Which of these 14 crystals that contain cadmium comes to a longitudinal speed of sound of 3.43 km/s, within 0.08 km/s? Each is calculated in turn with PET-OMat-S using UPET.

Previous calculations supply the following values of mean nearest-neighbour distance:

```
candidate,mean nearest-neighbour distance (Å)
Cd2TeS (P3m1),2.65
V2MnCdO7 (C2),1.82
LiInCdNi (F-43m),2.76
Cd4TeSeS2 (Amm2),2.63
MgCdS2 (P-4m2),2.50
ZnCd3Te4 (P3m1),2.80
ZnCdSeS (P3m1),2.44
MgZnCd2S4 (P3m1),2.46
MgZnCd2Te3Se (Pmm2),2.69
CdTe (wurtzite),2.87
CaCdPCl (Pmm2),2.63
Cd2Ge2Bi3P (C2),2.60
CdPb2Cl6 (P-31m),2.75
CdPb2Te2Se (I4/mmm),2.89
```

For crystals that contain cadmium, previous calculations show a trend: as the mean nearest-neighbour distance rises, the longitudinal speed of sound mostly falls. A larger mean nearest-neighbour distance therefore suggests a lower longitudinal speed of sound.

Starting with CdPb2Cl6, we obtain a longitudinal speed of sound of 3.21 km/s. The last value is too low. A smaller mean nearest-neighbour distance points to Cd2TeS, at 2.65 Å, which gives 3.41 km/s. This crystal is therefore the one sought, and the search ends after two runs.